The question considered here is which of 16 crystals that contain aluminium has a minimum direct gap of 1.26 eV, within 0.05 eV. The minimum direct gap is calculated for one candidate at a time with LDA in CP2K. The following table gives the mean atomic mass of every candidate, which is available beforehand:

| candidate | structure | mean atomic mass (u) |
|---|---|---|
| Al2GaIn2Sb5 | Imm2 | 96 |
| Al4GaSb5 | R3m | 79 |
| AlInAsP | Pmm2 | 62 |
| AlIn3P4 | P3m1 | 62 |
| NaAlTe2 | I4/mcm | 76 |
| ScAlIn4N6 | P3m1 | 51 |
| AlGa3P4 | R3m | 45 |
| AlGa2InAs4 | P-42m | 73 |
| AlGaIn2P4 | P-4m2 | 56 |
| AlGa2Sb3 | Imm2 | 89 |
| Al2GaInP4 | I-42m | 45 |
| AlInP2 | I-42d | 51 |
| Al2TlP3 | I-4m2 | 59 |
| AlGa2In2As5 | Imm2 | 77 |
| Al3Ga2Sb5 | C2 | 83 |
| AlGa5N6 | P31m | 38 |

The selection is guided by a trend found earlier for crystals that contain aluminium: those with a higher mean atomic mass tend to have a smaller minimum direct gap. Starting with AlGa3P4, one obtains a minimum direct gap of 1.67 eV. Since the value is too high, Al2TlP3 is calculated next, its mean atomic mass (59 u) being higher. The result is 1.12 eV. The last two results, joined by a straight line, suggest a mean atomic mass of about 55 u. Among the candidates not yet calculated, AlGaIn2P4 (56 u) is closest. It gives 1.23 eV. This value agrees with the target of 1.26 eV within the tolerance, so this crystal is the one sought.